Search over the biaxial strain in the (100) plane for HfTeSe (C2/m), target maximum zone-centre phonon frequency without LO shift 198.55 cm⁻¹, tolerance 0.60 cm⁻¹. Method rVV10, program unnamed. Runs can be set up at -1.5, -0.75, 0, +0.75 and +1.5 %. Intermediate settings are not possible.

At +1.5 % the first run gives 186.69 cm⁻¹.

The starting setting was the end of the available range, and its value was too low. The search can move in one direction only. Next: 0 %, giving 192.74 cm⁻¹.

Straight-line estimate: −1.44 %. Next run at the nearest available setting, −1.5 %. Result 198.31 cm⁻¹.

That meets the target 198.55 cm⁻¹ within tolerance. Search stopped after three runs.